**Tuning the mean nearest-neighbour distance of SiC (zinc blende) by pressure**

This study addressed the pressure required for a mean nearest-neighbour distance of 1.888 Å in SiC (zinc blende), within 0.001 Å. The mean nearest-neighbour distance was calculated with PBEsol using VASP. Only the settings 0, 2, 4 and 8 GPa were available for the calculations.

The first run, at 4 GPa, gave 1.877 Å.

It is known that pressure usually brings the atoms closer together. As the current value was too low, 0 GPa was tried next and yielded 1.888 Å.

This value fell within the tolerance, so the search was concluded after two runs.